For GaAs (zinc blende), the share of Ga replaced by Al is sought that yields a transverse speed of sound of 3.117 km/s, with a tolerance of 0.020 km/s. Answers are obtained from PBEsol calculations carried out with GPAW 26.7.0. The set of settings at which runs were possible comprises 0, 25, 50, 75 and 100 % and no others.

At 0 %, the first result is 2.832 km/s. A result that is too low at the outermost setting leaves only one direction open. The subsequent run therefore used 25 %, for which the value was 2.918 km/s. The straight line through the preceding two runs meets the target at roughly 83 %. At the nearest available setting, 75 %, the result is 3.131 km/s. This value lies within the tolerance, and the search therefore ends after three runs.

The runs described above are listed below in the order in which they were carried out.

```
share replaced (%)  transverse speed of sound (km/s)
0                                              2.832
25                                             2.918
75                                             3.131
```